For SnO (Pmn2_1), the biaxial strain in the (001) plane is sought at which the minimum direct gap equals 2.088 eV to within 0.020 eV. The calculations use r2SCAN+rVV10 in VASP. Runs may be made at -2, -1, 0, +1 and +2 %. No other settings are possible.

Starting at 0 %, the result is 2.329 eV. Since the result lies above the target and the direction is not yet known, a second run is made at -2 %, giving 2.102 eV. The result lies within the tolerance of the target value, so the search is complete after two runs.